Locating a wanted minimum direct gap among crystals of space group R3m

Among 12 crystals of space group R3m, the search looks for a minimum direct gap of 0.495 eV, within 0.080 eV. Each candidate receives its own calculation with r2SCAN+rVV10 in VASP. A separate method, PBE+D3(BJ), supplies the relaxed crystal structures used here.

The table below gives the known mean atomic mass for all candidates.

| candidate | mean atomic mass (u) |
|---|---|
| ZnIn2S4 | 60.47 |
| SnPbAsP | 107.95 |
| TaNbMo2O11 | 42.78 |
| As4Te3S3 | 77.87 |
| InSb3Se6 | 95.39 |
| GaBP2 | 35.62 |
| Sb2Te2Se | 115.54 |
| WMoS4 | 68.01 |
| BiSbTeSe2 | 123.26 |
| MoSe2 | 84.63 |
| Y2TeSeO | 80.08 |
| ZrHfI2N2 | 91.92 |

For crystals of space group R3m, earlier results link a higher mean atomic mass to a smaller minimum direct gap in most cases. The choice of the next candidate follows this trend.

ZnIn2S4 comes first and gives 0.580 eV. The value is too high, so WMoS4, with a higher mean atomic mass of 68.01 u, comes next and gives 1.683 eV. With WMoS4, the result drifts away from the target, so the rule based on the mean atomic mass does not hold here. Since the value lies above the target, the search picks SnPbAsP, whose mean atomic mass of 107.95 u is higher. It gives 0.880 eV. Too high. A candidate with a higher mean atomic mass follows, namely BiSbTeSe2 at 123.26 u, and yields 0.551 eV. With this match, the search concludes after four runs.